Here I determine, with PBEsol calculations in VASP 6.6.1, the pressure at which FeNiPd2 (P2/m) has a lattice parameter b of 2.6366 Å within 0.0020 Å. Only the settings 0, 4, 8 and 12 GPa can be calculated here.

Starting at 0 GPa, I get 2.6704 Å. Because pressure usually shortens the lattice parameters and the current value is too high, the next setting to try is 4 GPa. It gives 2.6530 Å. The last two runs, joined by a straight line, point to about 7.8 GPa. I take 8 GPa as the nearest setting and obtain 2.6371 Å. This result is within the tolerance, which ends the search after three runs.